**Search among crystals of three elements for a chosen bulk modulus**

The question here is which of 11 crystals of three elements has a bulk modulus of 55 GPa, within 7 GPa. The bulk modulus was calculated with MACE-MPA-0 in MACE 0.3.16, for one candidate at a time. The table below gives the volume per atom for each candidate, as obtained in earlier calculations.

```
candidate  structure  volume per atom (Å³)
ZrVH4           R-3m                   7.9
TiAl2W          Cmmm                  15.6
SrPbSe2         R-3m                  31.0
InNi2As       Pmn2_1                  15.5
BaAl2P2     P6_3/mmc                  24.3
VWN2            P3m1                  10.9
Zr7C3N4         C2/m                  12.5
HfNiSi2       Pmn2_1                  14.0
La2Cd3Pt3       Amm2                  23.6
NiPdSn8         C222                  24.0
Fe2CoPt         P4mm                  12.9
```

Among crystals of three elements, a larger volume per atom mostly goes with a lower bulk modulus, according to earlier results. This guides which candidate to try next. Starting with VWN2, we obtain a bulk modulus of 219 GPa. Since the result is too high, we moved to a larger volume per atom and calculated NiPdSn8 (24.0 Å³), obtaining 56 GPa. This crystal is the one we were looking for, and the search ends here.